The question is which of 11 oxygen vacancies in crystals that contain oxygen has a defect formation energy of 4.1 eV, within 0.2 eV. Candidates were calculated one after another with PBEsol using Quantum ESPRESSO. Earlier calculations have provided the maximum shift of a host atom for each candidate. These values are given below.

| candidate | crystal structure | defect | max. shift of a host atom (Å) |
|---|---|---|---|
| BaTiO3 | Amm2 | O vacancy (next to 2 Ti), cell of 29 atoms | 0.122 |
| BaSrTi2O6 | P4mm | O vacancy (site 2 of 4), cell of 29 atoms | 0.174 |
| La5YO9 | P3m1 | O vacancy (site 2 of 9), cell of 44 atoms | 0.117 |
| MgZnCd2O4 | P3m1 | O vacancy (next to 4 Cd), cell of 31 atoms | 0.270 |
| Ba3HfTi2O9 | Cmm2 | O vacancy (next to 2 Hf), cell of 29 atoms | 0.056 |
| HfTiSi2O8 | P3 | O vacancy (site 4 of 4), cell of 35 atoms | 0.399 |
| BaSr2O3 | P-3m1 | O vacancy (next to 6 Sr), cell of 23 atoms | 0.092 |
| Ba2CuBrO2 | R-3m | O vacancy, cell of 23 atoms | 0.176 |
| AlGa2InO6 | Cm | O vacancy (next to 1 Ga and 2 In), cell of 29 atoms | 0.376 |
| TiGeO4 | I4_1/a | O vacancy, cell of 23 atoms | 0.376 |
| Y2SiGeO7 | Cm | O vacancy (site 4 of 5), cell of 32 atoms | 0.286 |

In the search, use was made of the tendency, seen in earlier results for oxygen vacancies in crystals that contain oxygen, of a larger maximum shift of a host atom to go mostly with a lower defect formation energy. A value of 6.5 eV was obtained for the first candidate, the O vacancy in La5YO9. A crystal with a larger maximum shift of a host atom was needed after this high value, and the O vacancy in Y2SiGeO7, at 0.286 Å, was calculated, giving 4.1 eV. Since the result corresponds to the target of 4.1 eV, this crystal was taken as the one sought.